# Finding the biaxial strain in the (100) plane at which Ga4SbAsP2 (Pmm2) reaches a target band gap

The task is to tune the biaxial strain in the (100) plane for Ga4SbAsP2 (Pmm2) until its band gap is 0.21 eV, give or take 0.02 eV. Each run is a PBE calculation in Quantum ESPRESSO. The setting is limited to a fixed set. It can take -2, -1, 0 and +2 %, and nothing in between.

Starting at −2 % gives 0.42 eV.

The first run used the setting at one end of the range, and its value came out too high. Only settings on one side remain, so 0 % is next. It gives 0.20 eV.

This is within the tolerance. The search ends after two runs.

To hit 0.21 eV exactly, the setting would be about −0.09 %. This is an interpolation between the runs.